The question is which of 10 crystals that contain selenium has a density of 5.86 g/cm³, to within 0.04 g/cm³. The density is calculated for one candidate at a time with r2SCAN in VASP 6.6.1.

Known values of mean atomic mass for all candidates:

```
candidate	mean atomic mass (u)
Li2MoGeSe6 (R-3)	65.6
Ba2HfSe4 (I4/mmm)	109.9
Cd3Pb3SeS5 (P3m1)	99.8
Sc2GaInSe6 (P-3m1)	74.8
Sc2SnSe4 (I-4m2)	74.9
In2SeS (Pmn2_1)	85.2
HfTiSe4 (I4_1/amd)	90.4
Zn2GaAgSe4 (I-42m)	78.0
MgCdHgSe3 (P3m1)	95.7
PdSe (P4_2/m)	92.7
```

As a guide: in earlier results for crystals that contain selenium, a higher mean atomic mass usually came with a higher density.

First up is Sc2SnSe4, which gives 4.91 g/cm³. Below target, hence a candidate with a higher mean atomic mass: HfTiSe4, with 90.4 u, giving 5.83 g/cm³. This crystal is the one sought, and the search ends.